The share of Br replaced by Cl at which Cs2CdPbBr6 (P4/mmm) reaches a given volume per atom

This part of the data set asks at which share of Br replaced by Cl the volume per atom of Cs2CdPbBr6 (P4/mmm) reaches 36.46 Å³, within 0.10 Å³. The answer comes from calculations with PBEsol in VASP 6.6.1. Calculations exist at 0, 16.7, 50, 83.3 and 100 %. Settings in between were not run.

A first run is made at 50 %. It gives 34.25 Å³. Too low so far. A second point is needed to find the direction, and the run at 100 % gives 31.96 Å³. The last two runs define a straight line that meets the target at about 2 %. The nearest setting available is 0 %, where the calculation gives 36.83 Å³. The target lies between the results at 0 % and 50 %, so the next run is at 16.7 %, between the two. It gives 36.23 Å³. No setting meets the tolerance. The target of 36.46 Å³ lies between the results for 0 % and 16.7 %, which are neighbouring settings, but neither result is close enough. The closest is 16.7 %, with 36.23 Å³. A straight line between the two results reaches 36.46 Å³ at about 10 %.